Aim of this series: pick out, from 10 crystals that contain strontium, a crystal with a band gap of 3.974 eV within 0.100 eV, calculating one candidate at a time with PBE0 in PySCF. Before these runs, the structures had been relaxed using PBEsol. The mean atomic mass of each candidate was already known:

| candidate | structure | mean atomic mass (u) |
|---|---|---|
| SrHF | half-Heusler | 35.9 |
| SrCaAsCl | Pmmm | 59.5 |
| SrSnTe2 | P4/mmm | 115.4 |
| SrCaAsI | Pmm2 | 82.4 |
| Sr4Te3S | Pm-3m | 95.7 |
| SrTiO3 | cubic perovskite | 36.7 |
| Sr3SnTe4 | Pm-3m | 111.5 |
| SrTiO3 | P4mm | 36.7 |
| SrSe | rock salt | 83.3 |
| SrTe | rock salt | 107.6 |

Earlier results for crystals that contain strontium showed that those with a higher mean atomic mass mostly had a smaller band gap. This guided the choice of candidates.

Started with SrCaAsI, which gave 2.042 eV. The last result was below the target. Next was SrTiO3 (cubic perovskite), chosen for its lower mean atomic mass of 36.7 u, and it gave 3.996 eV. SrTiO3 (cubic perovskite) met the target with 3.996 eV, after two runs.